**Target mean nearest-neighbour distance of PbSe2 (I4/mcm): scan over share of Se replaced by S**

The question was at which share of Se replaced by S the mean nearest-neighbour distance of PbSe2 (I4/mcm) would come to 2.5972 Å, with a tolerance of 0.0100 Å. Calculations with TPSS in VASP 6.6.1 were used to answer it. Runs could be carried out only at 0, 25, 50, 75 and 100 %.

Starting at 0 %, the calculation returned 2.6679 Å. The first result, obtained at the end of the available range, was too high. Only one direction was left to search, and 25 % was tried next. It gave 2.6008 Å. This was close enough to the target, and we stopped the search at that point.